Which of 16 crystals that contain zinc has an effective electron mass of 0.41 mₑ, within 0.01 mₑ? Candidates are calculated one by one with LDA in GPAW. Earlier calculations supply minimum direct gap for all candidates, listed below.

<table>
<tr><th>candidate</th><th>structure</th><th>minimum direct gap (eV)</th></tr>
<tr><td>ZnHgS2</td><td>P6_3mc</td><td>0.39</td></tr>
<tr><td>ZnBeCdTe3</td><td>P3m1</td><td>1.22</td></tr>
<tr><td>ZnAlInS4</td><td>I-4</td><td>2.16</td></tr>
<tr><td>MgZnSe2</td><td>P3m1</td><td>1.59</td></tr>
<tr><td>MgZnSi2O6</td><td>R3</td><td>5.01</td></tr>
<tr><td>ZnTe</td><td>zinc blende</td><td>1.34</td></tr>
<tr><td>Zn2SiGeN4</td><td>P2_1</td><td>2.92</td></tr>
<tr><td>MgZn2CdO4</td><td>Pmm2</td><td>0.77</td></tr>
<tr><td>ZnCu2SiSe4</td><td>I-42m</td><td>0.42</td></tr>
<tr><td>ZnBeTeSe</td><td>P3m1</td><td>1.34</td></tr>
<tr><td>ZnCd3S4</td><td>P3m1</td><td>1.11</td></tr>
<tr><td>MgZn2O3</td><td>Imm2</td><td>1.54</td></tr>
<tr><td>MgZn2SeS2</td><td>P3m1</td><td>1.78</td></tr>
<tr><td>Zn6Te2SeS3</td><td>P3m1</td><td>0.31</td></tr>
<tr><td>Zn2BeS3</td><td>P3m1</td><td>2.83</td></tr>
<tr><td>Mg2ZnO3</td><td>P-3m1</td><td>3.43</td></tr>
</table>

The choice follows a trend seen before in crystals that contain zinc. A larger minimum direct gap there mostly means a larger effective electron mass. Starting with ZnCu2SiSe4, the effective electron mass comes out as 0.07 mₑ. This lies below the target. A crystal with a larger minimum direct gap is tried next: Mg2ZnO3, at 3.43 eV. The result is 0.33 mₑ. The result is below target, so MgZnSi2O6, with a larger minimum direct gap of 5.01 eV, is next. It gives 0.40 mₑ. The result is close enough to 0.41 mₑ, so this crystal is the one. Search finished.